**Which of the crystals that contain potassium has the wanted minimum direct gap**

Using HSE06@PBE in GPAW, I went through 13 crystals that contain potassium one at a time to find one with a minimum direct gap of 2.24 eV, allowing 0.30 eV. Before these runs, the structures had already been relaxed with r2SCAN. The mean atomic mass of each candidate was already known and is listed below.

| candidate | structure | mean atomic mass (u) |
|---|---|---|
| CsKHfH6O6 | R3 | 30 |
| KSnP | P6_3mc | 63 |
| KTeCN | Pbcm | 48 |
| K2SnF6 | Fm-3m | 35 |
| CsKH2F4 | I422 | 31 |
| KPt2S3 | R-3m | 88 |
| KHf2BiO6 | P4/mmm | 70 |
| K2Zn6O7 | P4_2/mnm | 39 |
| KAuC2N2 | R-3 | 48 |
| KBr | CsCl type | 60 |
| KSb2 | C2/m | 94 |
| K2AgSbS4 | Fddd | 55 |
| K2Sb4S7 | C2/c | 61 |

In earlier results for crystals that contain potassium, the minimum direct gap was mostly smaller when the mean atomic mass was higher, which I used to pick the next candidate. The first candidate was KSnP, and its minimum direct gap came out as 1.39 eV. Since the value was too low, I went for K2AgSbS4, with a lower mean atomic mass of 55 u. It came out at 2.94 eV. A straight line through the last two results put the target at a mean atomic mass of about 59 u. Of the crystals left, KBr came nearest (60 u), and it gave 5.41 eV. The step to KBr led away from the target, against expectation, so the mean atomic mass did not tell the whole story. The search continued. Since the value was too high, I went for K2Sb4S7, with a higher mean atomic mass of 61 u. It came out at 2.41 eV. With this crystal inside the tolerance, the search was complete after four runs.